The biaxial strain in the (010) plane is sought at which the mean nearest-neighbour distance of GaInTe2 (I222) comes to 2.8600 Å, within 0.0010 Å. The mean nearest-neighbour distance is calculated with PBEsol in the unnamed code. Restriction: the setting is limited to -1, 0, +1 and +2 %.

First result, at 0 %, is 2.8624 Å. The value is too high. Given that stretching a crystal usually moves its atoms apart, the appropriate next setting is -1 %. The run with -1 % gives 2.8574 Å. No setting meets the target. The neighbouring settings -1 % and 0 % give results on either side of 2.8600 Å, but neither lies within the tolerance. The closer is 0 %, with 2.8624 Å. Linear interpolation between the two results reaches the target at about -0.5 %.